### Screening crystals that contain gallium for a specified band gap

Among 14 crystals that contain gallium, a crystal is sought with a band gap of 0.608 eV, within a tolerance of 0.090 eV. The band gap of each candidate is calculated in turn with WC, using GPAW. Prior to these calculations, all structures were relaxed with PBEsol. Known values of the mean atomic mass for all candidates are collected in the table below.

```
candidate	mean atomic mass (u)
GaInN2 (Cm)	53.14
Al4GaP5 (Cm)	33.25
ZnGa4CdO8 (F-43m)	41.76
AlGa3SbAsP2 (Amm2)	61.85
GaAlAs2 (Cm)	61.64
GaIn5Sb3As3 (Cm)	102.82
ScGa5N6 (Cm)	39.80
GaIn3N4 (Pm)	58.78
ScAlGaIn3N6 (Cm)	47.51
Ga3AlAs4 (P3m1)	66.98
GaB3SbP3 (R3m)	39.60
AlGa4N5 (I-4)	37.59
Y2GaP3 (P-6m2)	56.74
GaAlSb2 (Cm)	85.06
```

In earlier results for crystals that contain gallium, the mean atomic mass and the band gap mostly move in opposite directions, those with a higher mean atomic mass having a smaller band gap. This serves as a guide to the choice.

For GaIn5Sb3As3, the first candidate, the calculation yields 0.000 eV.

To raise the result, the search moves to a lower mean atomic mass, selecting GaAlSb2 (85.06 u). The value obtained is 0.589 eV.

GaAlSb2, at 0.589 eV, satisfies the target of 0.608 eV, so no further candidates need be calculated.